This search looks for the share of Ir replaced by Rh that gives Ir (fcc) a lattice parameter a of 3.826 Å, with a tolerance of 0.002 Å. All runs use r2SCAN in VASP. Runs are available only at 0, 25, 50, 75 and 100 %.

The search starts at 0 %, which gives 3.852 Å. With the extreme setting, the first result was too high. The search therefore continued on the one remaining side with 50 %, which gave 3.827 Å. The value is close enough to the target, so no further run is needed. The search took two runs.